This section shows how the pressure needed for a band gap of 4.601 eV in GeN2 (Pa-3) can be found by calculation. We accept a deviation of 0.040 eV and use HSE06 in the unnamed code. The geometry of each crystal was fixed in advance by a relaxation with r2SCAN. It should be kept in mind that runs are possible at 0, 5, 10, 15 and 20 GPa and at no other settings.

The first run, at 5 GPa, gives 4.063 eV.

The value is below the target, but one run alone does not show which way to move. A second run at 15 GPa yields 4.430 eV.

A linear estimate from the last two runs places the target near 19.7 GPa. The closest setting we can use is 20 GPa, and there the result is 4.592 eV.

This is within the tolerance of the target, so the search ends here after three runs.